## Adjustment of uniaxial strain along z to reach the required shortest interatomic distance of CdSe (wurtzite)

Target: a shortest interatomic distance of 2.655 Å for CdSe (wurtzite), tolerance 0.001 Å. Variable: uniaxial strain along z. Calculations: PBE in the unnamed code. Runs are available only at the following settings: -3, -2.4, -1.8, -0.6 and 0 %.

At -1.8 %, the first result is 2.667 Å. The current value is too high. Since stretching a crystal usually moves its atoms apart, the next run uses -2.4 %. It gives 2.660 Å. From a straight line through the two latest results, the target falls at roughly -2.83 %. The closest available setting is -3 %. It yields 2.655 Å. This satisfies the tolerance, so no further runs are needed. Total: three runs.